Which of 8 crystals of two elements has an effective electron mass of 0.317 mₑ, within 0.020 mₑ? We calculate the effective electron mass for one candidate at a time, with rSCAN in VASP 6.6.1. Relaxation of the structures was done earlier, with PBE+D3(BJ). The band gap of each candidate is known from earlier calculations:

```
candidate,structure,band gap (eV)
InSe,C2/m,0.86
InSe,P-6m2,0.70
InS,C2/m,1.11
InTe,C2/m,0.35
MoS2,R3m,0.86
WSe2,P6_3/mmc,0.97
SnO,Pmn2_1,1.58
BiBr3,P-31m,2.92
```

Earlier results for crystals of two elements show that those with a larger band gap mostly have a larger effective electron mass. This guides the choice.

Starting with BiBr3, we obtain an effective electron mass of 0.518 mₑ. Too high. We move to a smaller band gap and take SnO (1.58 eV), which gives 0.319 mₑ. The target of 0.317 mₑ is met, and the search ends with this crystal.